# Looking through crystals that contain zinc for a given band gap

So here's the problem: of 11 crystals that contain zinc, which one has a band gap of 2.434 eV, to within 0.090 eV? We'll compute the band gap one candidate at a time, with HSE06@PBE in GPAW. One thing to keep in mind: the structures were relaxed beforehand with a different method, r2SCAN. For each candidate the mean atomic mass is already available, as listed below.

\begin{tabular}{lrr}
\hline
candidate & structure & mean atomic mass (u) \\
\hline
ZnO & rock salt & 40.7 \\
Zn2CdS3 & P3m1 & 56.6 \\
Zn3SeS2 & I-4m2 & 56.5 \\
HfZnAl2N4 & Pm & 44.2 \\
Mg2Zn2SeS3 & P3m1 & 44.3 \\
Mg2Zn2Te3Se & Fmm2 & 80.1 \\
RbZn2BH2O3 & R32 & 30.8 \\
Zn2Ge2N3Cl3 & R3 & 42.4 \\
Ca2ZnAs2 & I4/mmm & 59.1 \\
Zn3MoN4 & P2\_1 & 43.5 \\
ZnCdTe2 & I-42d & 108.2 \\
\hline
\end{tabular}

Earlier results for crystals that contain zinc show that those with a higher mean atomic mass mostly have a smaller band gap. That gives us a way to choose the next candidate.

We start with ZnO, and its band gap comes out at 2.692 eV.

Since that's too high, we look for a higher mean atomic mass. For Mg2Zn2SeS3 the mean atomic mass is 44.3 u, and the result is 2.904 eV.

The rule of thumb doesn't hold for Mg2Zn2SeS3: the result got further from the target, so other things matter besides the mean atomic mass. We're over the target, so the next candidate should have a higher mean atomic mass. Zn2CdS3 has 56.6 u, and it comes out at 2.449 eV.

Since the result is within the tolerance of the target value, this is the crystal we wanted.